Finding a crystal with a set volume per atom among crystals of space group R3m

Among 16 crystals of space group R3m, we look for one with a volume per atom of 25.83 Å³ within 0.90 Å³. SevenNet-l3i5 calculations in SevenNet 0.13.0 handle one candidate after the other.

The table below lists the mean atomic mass of each candidate, which is already known.

```
candidate    mean atomic mass (u)
Ga3In2P5                     59.4
ZnHgSe2                     106.0
GaInP2                       61.6
Al2Cd4AuIr                  111.6
Ga2In2As3P                   78.1
BaSrNF                       64.5
ZrNbCN                       52.5
Tl3Se3N                     123.4
Cs2SnI3Cl3                   96.8
SiGe4Sn5                     91.2
Al2Ga3SbAs4                  68.5
In5Sb4As                    113.6
Ti2NbCr2N5                   36.3
AlAgTeS                      73.6
GaBSbN                       54.1
Ti3Co8W                      66.6
```

Among crystals of space group R3m, a higher mean atomic mass mostly goes with a larger volume per atom, according to earlier results. The search uses this to pick candidates.

First, we calculate ZrNbCN and obtain 11.95 Å³.

To raise the value, the next candidate is SiGe4Sn5, with a higher mean atomic mass of 91.2 u. It gives 29.24 Å³.

A linear estimate from the last two results places the target near a mean atomic mass of 83.6 u. The closest remaining candidate is Ga2In2As3P, at 78.1 u, which yields 25.93 Å³.

That matches the target of 25.83 Å³ within the tolerance, and the search ends after three runs.